It was to be found which of 10 crystals of four elements reaches an effective hole mass of 1.37 mₑ, within 0.06 mₑ. For this, the candidates were calculated one at a time with LDA, using GPAW 26.7.0. The calculations were done on structures that had previously been relaxed with PBEsol.

Listed below is the band gap of each candidate, taken from earlier calculations.

| candidate | structure | band gap (eV) |
|---|---|---|
| Cs2Ge2I3Br3 | Cm | 0.51 |
| AlGaB2N4 | Amm2 | 3.06 |
| Hf2GeSnO8 | Cmmm | 1.87 |
| Li2Ga2TeO3 | C2 | 1.78 |
| AgCNO | R3m | 1.60 |
| Li2Ga2TeSe3 | C2 | 1.86 |
| AlIn4As2P3 | Cm | 0.46 |
| ScInSi2O7 | C2 | 3.45 |
| GePbSeS | Pmc2_1 | 0.70 |
| ZnBeCd2Se4 | Pmm2 | 0.96 |

In the search, use was made of earlier results for crystals of four elements, which show that a larger effective hole mass is mostly found together with a larger band gap.

The first calculation was done for Hf2GeSnO8 and gave an effective hole mass of 1.72 mₑ.

Too high a result was obtained, and the next candidate, Li2Ga2TeO3, was picked for its smaller band gap of 1.78 eV. Its result is 1.39 mₑ.

The tolerance is met, so this is the crystal that was being looked for.